Which of 9 films with (11-20) faces that contain tellurium has an electron affinity of 4.10 eV, within 0.02 eV? Candidates were calculated one after another with PBEsol in VASP. Below, the candidates are listed together with their band gap, taken from earlier calculations.

```
candidate         crystal structure   film  band gap (eV)
AlCuTe2(11-20)                 P3m1  4.2 Å          1.758
Zn3Te2S(11-20)                 P3m1  6.2 Å          1.704
CdHg4Te5(11-20)                 R3m  6.9 Å          0.857
ZnCdTeSe(11-20)                 R3m  6.5 Å          1.541
ZnTe(11-20)                wurtzite  8.6 Å          2.122
YTeF(11-20)                    R-3m  4.1 Å          1.884
Zn4CdTe5(11-20)                 R3m  6.5 Å          1.492
AlAuTe2(11-20)                  R3m  4.5 Å          1.952
Hg5Te3Se2(11-20)                R3m  4.5 Å          1.214
```

Among films with (11-20) faces that contain tellurium, a larger band gap has mostly gone with a smaller electron affinity in earlier results. The search was guided by this relation. With AlAuTe2(11-20) as the first candidate, the electron affinity is 3.54 eV. Next, Hg5Te3Se2(11-20) was chosen for its smaller band gap of 1.214 eV, since the previous value was too low. It yields 3.92 eV. From the last two results, a straight line meets the target at a band gap of roughly 0.864 eV. Among those left, CdHg4Te5(11-20) is nearest with 0.857 eV, and its result is 4.10 eV. With this result within the tolerance, the crystal meets the target of 4.10 eV, and no further candidates were examined.